## A hunt through crystals that contain strontium for a given bulk modulus

Which of 9 crystals that contain strontium has a bulk modulus of 153.48 GPa, within 5.00 GPa? We calculate the bulk modulus for one candidate at a time, with PBEsol in ABINIT 10.8.3. Past calculations have worked out the volume per atom for each of these crystals. The table below collects them.

```json
[
  {"candidate": "SrCaH4 (P4/mmm)", "volume per atom (Å³)": 14.5},
  {"candidate": "SrTiO3 (cubic perovskite)", "volume per atom (Å³)": 11.8},
  {"candidate": "Sr5CaBi2N2 (I4/mmm)", "volume per atom (Å³)": 26.8},
  {"candidate": "SrHfO3 (cubic perovskite)", "volume per atom (Å³)": 13.7},
  {"candidate": "SrSnO3 (cubic perovskite)", "volume per atom (Å³)": 13.4},
  {"candidate": "SrH2 (fluorite)", "volume per atom (Å³)": 16.2},
  {"candidate": "SrS (rock salt)", "volume per atom (Å³)": 26.6},
  {"candidate": "Sr3MgO (Pm-3m)", "volume per atom (Å³)": 28.7},
  {"candidate": "SrZrO3 (cubic perovskite)", "volume per atom (Å³)": 14.1}
]
```

For crystals that contain strontium, earlier results point one way. When the volume per atom is larger, the bulk modulus is mostly lower. That helps decide which candidate to try.

The search begins with Sr5CaBi2N2. The calculation gives 49.40 GPa. That falls short. Next is SrH2, whose volume per atom is smaller at 16.2 Å³. The calculation yields 38.01 GPa. SrH2 breaks the rule of thumb. Its result is further from the target. Other things besides the volume per atom matter. The search continues. To bring the value up, we need a smaller volume per atom. SrTiO3 has 11.8 Å³ and gives 186.42 GPa. A straight line through the last two results puts the target at a volume per atom of about 12.8 Å³. Of the crystals left, SrSnO3 comes closest, at 13.4 Å³. It gives 156.05 GPa. This crystal is the one that was sought, and the search stops.